The question is which of 13 films with (001) faces that contain nitrogen reaches a density of states near the Fermi level of 0.331 states/eV per atom within 0.020 states/eV per atom. Each candidate gets its own PBEsol calculation in the unnamed plane-wave code.

From earlier calculations I already have the mean nearest-neighbour distance for every candidate, listed below.

| candidate | crystal structure | film | mean nearest-neighbour distance (Å) |
|---|---|---|---|
| Ti2CrN3(001) | Immm | 4.4 Å | 2.024 |
| HfTi4N4(001) | I4/m | 8.4 Å | 2.038 |
| Th3Y2N5(001) | – | 13 Å, Y at the surface | 2.360 |
| ZrN(001) | rock salt | 6.8 Å | 2.214 |
| HfN(001) | rock salt | 9.0 Å | 2.178 |
| ZrTi4N5(001) | I4/m | 8.6 Å | 2.032 |
| LaNiBN(001) | P4/nmm | 22.1 Å | 1.890 |
| Hf3CN2(001) | Immm | 14.5 Å | 2.217 |
| ScN(001) | rock salt | 13.4 Å | 2.191 |
| Ti2CN(001) | Pmmn | 6.0 Å | 2.009 |
| ThN(001) | rock salt | 12.8 Å | 2.490 |
| Ti2N(001) | rutile | 7.5 Å | 1.991 |
| TiN(001) | rock salt | 14.7 Å | 2.065 |

I rely on a trend seen in earlier results for films with (001) faces that contain nitrogen: those with a larger mean nearest-neighbour distance mostly have a lower density of states near the Fermi level.

I start with TiN(001), which gives 0.445 states/eV per atom. Too high, so I move to a larger mean nearest-neighbour distance and pick HfN(001) (2.178 Å). The result is 0.438 states/eV per atom. To bring the value down I go to a larger mean nearest-neighbour distance: Hf3CN2(001) at 2.217 Å gives 0.335 states/eV per atom. This is the crystal I was looking for.